Which pressure brings the mean nearest-neighbour distance of CaTi2PbO6 (P4/mmm) to 2.0610 Å, within 0.0010 Å? Calculations with PBEsol, done in Quantum ESPRESSO 7.5, settle this. Only the settings 0, 2, 4 and 8 GPa can be computed.

The search starts at 0 GPa. The result is 2.0881 Å.

Result so far: too high. From physics, pressure usually brings the atoms closer together. The search therefore continues with 4 GPa, which gives 2.0743 Å.

A linear estimate from the last two runs gives about 7.9 GPa. The run is made at 8 GPa, the nearest setting. Result: 2.0615 Å.

The target 2.0610 Å is met within the tolerance. The search ends here.